## Finding a crystal with the wanted maximum zone-centre phonon frequency without LO shift among crystals that contain selenium

Using PBE in Quantum ESPRESSO 7.5, I went through 8 crystals that contain selenium one at a time to find one with a maximum zone-centre phonon frequency without LO shift of 615 cm⁻¹, allowing 5 cm⁻¹. Each candidate's mean atomic mass was known in advance and is given here.

```
candidate,structure,mean atomic mass (u)
ZnGa2Se4,I-4,74.4
La2Se2S,P-6m2,93.6
Rb2Se,antifluorite,83.3
Mg2SeS,P-4m2,39.9
BaSrSeO,P4/mmm,80.0
Ca3Se2S,P-6m2,51.7
ZrSe2,P4_2/nmc,83.1
Be4Se3S,P-43m,38.1
```

For crystals that contain selenium, a higher mean atomic mass had mostly gone with a lower maximum zone-centre phonon frequency without LO shift in earlier results. I chose candidates with that in mind.

The search began with La2Se2S, for which I got 305 cm⁻¹.

The result fell short, so the next pick was Ca3Se2S, which has a lower mean atomic mass (51.7 u). That gave 278 cm⁻¹.

The step to Ca3Se2S led away from the target, against expectation, so the mean atomic mass did not tell the whole story. The search continued. Since the value was too low, I went for Be4Se3S, with a lower mean atomic mass of 38.1 u. It came out at 615 cm⁻¹.

The result was within the tolerance, so the search among the crystals ended here after three runs.